Target band gap search in crystals of space group Cmc2_1

Which of 11 crystals of space group Cmc2_1 has a band gap of 1.93 eV, within 0.20 eV? The band gap is calculated with optB88-vdW in SIESTA 5.4.2, one candidate at a time.

Listed below is the volume per atom for each candidate, taken from earlier calculations.

```
candidate  volume per atom (Å³)
Al2BN3                      9.0
GeSnO2                     17.0
GeSnS2                     24.3
RbKS3                      28.2
GeSnSe2                    27.3
NaSi2N3                    10.9
Li2AgI3                    34.3
LiSi2N3                    10.0
GeO                        15.4
SnO                        18.2
RbNaS3                     27.4
```

The choice is guided by earlier results for crystals of space group Cmc2_1: where the volume per atom is larger, the band gap is mostly smaller.

1. A first calculation, for SnO, returns 1.35 eV.
2. Too low. Turning to a smaller volume per atom, the next candidate is GeO (15.4 Å³), which gives 1.83 eV.

The search ends here, after two runs: this crystal meets the target, 1.93 eV.